## Finding the biaxial strain in the (001) plane that gives Si9Ge (I-4) a target band gap

The goal is the biaxial strain in the (001) plane that brings the band gap of Si9Ge (I-4) to 0.400 eV, within 0.020 eV. We calculate with PBEsol in Quantum ESPRESSO. Runs exist only at the following settings: -2.4, -1.6, -0.8 and 0 %.

A first run at 0 % returns 0.462 eV. A value that is too high at the outermost setting leaves only one direction open. The search therefore tries -1.6 % next and obtains 0.271 eV.

From a linear estimate through the last two points, the target lies near -0.52 %. We take -0.8 %, the nearest setting, and get 0.365 eV. No setting meets the target. The results at -0.8 % and 0 %, two neighbouring settings, bracket 0.400 eV, but neither lies within the tolerance. The closest is -0.8 %, with 0.365 eV, and a straight line between the two results reaches the target at about -0.51 %.